This memo describes a search among 12 crystals of space group P-3m1 that contain oxygen for a crystal whose density is 5.95 g/cm³, within 0.10 g/cm³. Each candidate is calculated in turn with PET-OMAD-S+D3(BJ) in UPET. Below is a table of the candidates and their known mean atomic mass.

```
candidate,mean atomic mass (u)
La2SO2,68
AlInCu2O4,42
CdH2O2,29
Li2ScRhO4,28
ZrMo2O8,37
MgAl2SiO6,20
Mg2ZnO3,27
Mg4H2O5,16
Li2InRhO4,37
ZrTe2O8,43
Li2GaRhO4,31
NiO2,30
```

Among crystals of space group P-3m1 that contain oxygen, a higher mean atomic mass has mostly gone together with a higher density in earlier results, and the search uses this to choose the next candidate. The search begins with NiO2. Its density is 5.15 g/cm³. That is too low. A candidate with a higher mean atomic mass is needed, so AlInCu2O4 (42 u) comes next and gives 6.01 g/cm³. The result lies within the tolerance, which makes this the crystal the search set out to find.